Calculations with r2SCAN, performed with VASP 6.6.1, are used to establish at which share of Sb replaced by As the formation energy of AlGa3Sb4 (Amm2) comes to −0.2267 eV/atom within 0.0100 eV/atom. The settings open to calculation are restricted to 0, 25, 50, 75 and 100 %.

A first calculation is made at 50 %, giving −0.3288 eV/atom. The result lies below the target, and one run does not indicate the direction of change. A second run is therefore made at 0 %, giving −0.2336 eV/atom. This value lies within the tolerance of the target, so the search is concluded after two runs.